The task is to find the biaxial strain in the (0001) plane that brings the volume per atom of GaN (wurtzite) to 11.69 Å³. A deviation of up to 0.02 Å³ is accepted. We use Tersoff in LAMMPS. Only the settings 0, +1, +2 and +3 % are available for runs.

We start at +1 %. The result is 11.53 Å³.

The current result is too low. Because stretching a crystal usually gives it more volume, the search turned to +3 %, which gave 11.85 Å³.

The last two runs define a straight line. It meets the target near +2.0 %. The nearest setting we can use is +2 %, which gives 11.69 Å³.

This is close enough to the target of 11.69 Å³. The search stops here.